Which pressure gives Sr2ScVO6 (P4/mmm) a volume per atom of 11.794 Å³, within 0.020 Å³? Calculations with PBEsol, carried out in SIESTA 5.4.2, settle this. Calculations are available only at 0, 2, 4 and 6 GPa.

Starting at 0 GPa, the calculation returns 12.198 Å³.

Because pressure lowers the volume per atom, the search can respond to a value that is too high in a definite way. It continues with 2 GPa. That run gives 12.052 Å³.

A linear estimate based on the two most recent runs gives about 5.5 GPa. The nearest setting available is 6 GPa, and the result there is 11.790 Å³.

With this value the target is reached within the tolerance. The search is complete.